For SnC (zinc blende), the strain along [110] under uniaxial stress is varied until the volume per atom reaches 15.628 Å³ within 0.010 Å³. Each run is a PBEsol+D3(BJ) calculation in GPAW 26.7.0. At present, the runs are limited to -1.6, -0.8, 0, +0.8 and +1.6 %.

Starting at 0 % gives a value of 15.569 Å³. So far the result is too low, and stretching a crystal usually gives it more volume. This points to +1.6 % as the next setting. It gives 15.700 Å³. A linear estimate from the previous two runs gives about +0.72 %. Next comes +0.8 %, the nearest available setting, with 15.635 Å³. That result is close enough to 15.628 Å³, and the search stops after three runs.